The question is which biaxial strain in the (001) plane gives PbTe (rock salt) a strain normal to the plane of 0.084 %, to within 0.020 %, and it is answered by MS2 calculations in GPAW 26.7.0. Calculations are available only at -3, -1.5, +1.5 and +3 %, so the answer has to be chosen from among these settings.

A first calculation at +1.5 % yields -0.084 %. As the value we have is too low, we use the fact that a crystal that is stretched in a plane usually gets thinner across it to decide where to go next. This points to -3 %, for which the calculation gives 0.125 %.

A linear estimate based on the last two runs gives about -2.1 %. The nearest possible setting, -1.5 %, yields 0.070 %. With this result inside the tolerance, the search is finished.